**Selecting among antimony-doped crystals by change in volume per atom**

Calculations with PBEsol in the unnamed code are run on one candidate at a time to find which of 11 antimony-doped crystals has a change in volume per atom of 0.730 %, within 0.100 %.

The table below shows the distance to the site's neighbours of every candidate, as known from earlier calculations.

```json
[
  {"candidate": "LiInSe2", "crystal structure": "I4_1/amd", "defect": "Sb-doped, cell of 32 atoms", "mean distance to neighbours (Å)": 2.9443},
  {"candidate": "Pt", "crystal structure": "fcc", "defect": "Sb-doped, cell of 27 atoms", "mean distance to neighbours (Å)": 2.7840},
  {"candidate": "Pb2TeSe", "crystal structure": "C2/m", "defect": "Sb-doped, cell of 36 atoms", "mean distance to neighbours (Å)": 3.0121},
  {"candidate": "Cu", "crystal structure": "fcc", "defect": "Sb-doped, cell of 27 atoms", "mean distance to neighbours (Å)": 2.6138},
  {"candidate": "SiGe2Sn", "crystal structure": "P3m1", "defect": "Sb-doped, cell of 32 atoms", "mean distance to neighbours (Å)": 2.6659},
  {"candidate": "Ni3Si", "crystal structure": "Cu3Au type", "defect": "Sb-doped, cell of 32 atoms", "mean distance to neighbours (Å)": 2.5397},
  {"candidate": "UOs2Si2", "crystal structure": "I4/mmm", "defect": "Sb-doped, cell of 40 atoms", "mean distance to neighbours (Å)": 2.5595},
  {"candidate": "Mg2Si", "crystal structure": "antifluorite", "defect": "Sb-doped, cell of 48 atoms", "mean distance to neighbours (Å)": 2.8999},
  {"candidate": "Ge2Sn3", "crystal structure": "Cm", "defect": "Sb-doped, cell of 30 atoms", "mean distance to neighbours (Å)": 3.1277},
  {"candidate": "Nb", "crystal structure": "bcc", "defect": "Sb-doped, cell of 54 atoms", "mean distance to neighbours (Å)": 2.8957},
  {"candidate": "SnPb4TeSe4", "crystal structure": "Cm", "defect": "Sb-doped, cell of 30 atoms", "mean distance to neighbours (Å)": 2.9186}
]
```

In earlier results for antimony-doped crystals, a smaller change in volume per atom mostly appears together with a larger distance to the site's neighbours, and the search used this relation to decide which candidates to calculate.

The first candidate is Sb-doped Ni3Si, which gives 2.528 %. Since the value lies above the target, the search moves to a larger distance to the site's neighbours and takes Sb-doped Pt (2.7840 Å), which yields 1.084 %. A linear estimate from the last two results suggests a distance to the site's neighbours of about 2.8439 Å. Among the crystals not yet calculated, Sb-doped Nb is the closest, at 2.8957 Å, and its result is 0.256 %. For this search, the expected distance to the site's neighbours lay between 2.7840 Å and 2.8957 Å, as indicated by the results so far and by the rule used to choose candidates. Since no untried candidate has a distance to the site's neighbours in that window, the search was ended there. The closest value came from Sb-doped Pt, at 1.084 %.